# Setting share of N replaced by P to obtain a target lattice parameter c for TiTaN2 (P4/mmm)

The aim was to find the share of N replaced by P at which the lattice parameter c of TiTaN2 (P4/mmm) reached 4.337 Å, within 0.040 Å. Calculations with LDA in Quantum ESPRESSO were used to answer this. The set of settings at which runs could be made was restricted to 0, 25, 50, 75 and 100 %.

A first calculation was made at 50 %. The result was 4.577 Å. Being too high, the first result alone did not indicate which way to move. A second run at 100 % gave 4.939 Å. A linear estimate from the last two runs put the target at about 17 %, so the next run was made at the nearest available setting, 25 %. It gave 4.480 Å. A straight line through the last two runs reached the target at about 2 %. The nearest setting available was 0 %, which gave 4.259 Å. The workflow stopped without success. Neither 0 % nor 25 %, adjacent among the available settings, gave a result within the tolerance, although the target of 4.337 Å lay between them. 0 % was the closer, giving 4.259 Å. A linear estimate put the matching setting at about 9 %.